Which of 8 films with (0001) faces has a surface energy of 0.6 J/m², within 0.1 J/m²? This is found by calculations with LDA in GPAW 26.7.0, one candidate at a time.

Earlier work provides mean nearest-neighbour distance for each candidate, as listed in the following table.

```
candidate	crystal structure	film	mean nearest-neighbour distance (Å)
TaSi2(0001)	P6_222	8.7 Å	2.56
Te(0001)	P3_121	15.9 Å	2.82
Na3Bi(0001)	P6_3/mmc	4.8 Å	3.03
La2O3(0001)	P-3m1	5.9 Å	2.39
Ge3N4(0001)	P6_3/m	4.6 Å	1.79
MoSi2(0001)	P6_222	13.1 Å	2.49
Ga2O3(0001)	R-3c	9.0 Å	1.89
Tl3Pb(0001)	P6_3/mmc	5.6 Å	3.33
```

It has been found for films with (0001) faces that, where the mean nearest-neighbour distance is larger, the surface energy is mostly lower. This guides the search.

1. A first calculation is made for MoSi2(0001). It gives 2.3 J/m².
2. The result is too high. A larger mean nearest-neighbour distance is therefore sought. Tl3Pb(0001) is chosen (3.33 Å), and it gives 0.4 J/m².
3. Too low a value is found. Next comes Na3Bi(0001), whose mean nearest-neighbour distance is smaller, at 3.03 Å. The result is 0.3 J/m².
4. Against the rule of thumb, Na3Bi(0001) led away from the target. Clearly, the mean nearest-neighbour distance does not decide everything. Further candidates are tried. Since the value is too low, Te(0001) is calculated next, its mean nearest-neighbour distance (2.82 Å) being smaller. The result is 0.6 J/m².

With this crystal, the search is complete after four runs.